Which of 13 crystals of two elements has a longitudinal speed of sound of 7.64 km/s, within 0.30 km/s? The longitudinal speed of sound is calculated with LDA in CP2K, one candidate at a time.

Values of the volume per atom for all candidates come from earlier calculations and are shown here.

| candidate | volume per atom (Å³) |
|---|---|
| ScN (rock salt) | 10.9 |
| SnO (rock salt) | 15.7 |
| VSi2 (P6_422) | 12.2 |
| InSb (Cmcm) | 26.7 |
| ZnO (zinc blende) | 11.5 |
| MnSi2 (I4/mcm) | 12.0 |
| Si3Ge (P3m1) | 20.0 |
| AsI3 (P-31m) | 35.6 |
| Si7Sn (Pmm2) | 21.0 |
| LaN (rock salt) | 18.0 |
| YN (rock salt) | 14.0 |
| Al3Cu (Cu3Au type) | 14.2 |
| InN (wurtzite) | 15.3 |

Since earlier results for crystals of two elements show that those with a larger volume per atom mostly have a lower longitudinal speed of sound, the volume per atom of each candidate offered a guide to where its longitudinal speed of sound would lie.

1. The search starts with InSb, which gives a longitudinal speed of sound of 2.71 km/s.
2. With the value too low, a candidate with a smaller volume per atom follows. MnSi2, whose volume per atom is 12.0 Å³, gives 8.51 km/s.
3. The last two results, joined by a straight line, point to a volume per atom of about 14.2 Å³. Running Al3Cu (14.2 Å³), the nearest remaining, gives 6.13 km/s.
4. According to a straight line through the last two results, a volume per atom of about 12.8 Å³ should meet the target. The closest of the remaining crystals is VSi2, with 12.2 Å³, which gives 9.21 km/s.
5. A straight line through the last two results puts the target at a volume per atom of about 13.2 Å³. Of the candidates left, YN comes nearest (14.0 Å³), and it gives 7.68 km/s.

The search ends here, as this crystal is the one that was looked for.